Using PBEsol in VASP, we calculate the density of B (R-3m) at several settings of the biaxial strain in the (10-10) plane, looking for the one that gives 2.578 g/cm³ within 0.005 g/cm³. Runs are available at -2.4, -1.6, -0.8 and 0 % and at no other settings.

Our starting point is 0 %, which gives 2.507 g/cm³. A value that is too low can be corrected with some basic physics: stretching a crystal usually lowers its density. So we move to -0.8 %. This gives 2.541 g/cm³.

A linear estimate from the last two runs points to about -1.67 %. The nearest setting available is -1.6 %, and there the result is 2.576 g/cm³. This result is close enough to the target, so the search stops after three runs.